The task is to find the share of Se replaced by Sb at which the maximum gap near the Fermi level of RbAu3Se2 (P-3m1) reaches 0.95 eV, within 0.05 eV. We answer it with PBEsol calculations in VASP. Here the available settings are 0, 8.33, 16.67 and 25 %, and results exist for no others.

A first calculation at 25 % yields 0.41 eV. We started at one end of the available settings, and the value there is too low. Only the settings on the opposite side can help, so the next run uses 8.33 % and yields 0.81 eV.

A linear estimate based on the last two runs gives about 2.5 %. The nearest possible setting, 0 %, yields 1.07 eV. The target of 0.95 eV lies between the results for 0 % and 8.33 %, which are neighbouring settings, yet neither result is within the tolerance. The closer of the two is 0 %, with 1.07 eV, and a straight line between the two results reaches the target at about 3.8 %.

For reference, all of these runs are collected in the following table in the order they were made.

```
share replaced (%)  max. gap near the Fermi level (eV)
25                                                0.41
8.33                                              0.81
0                                                 1.07
```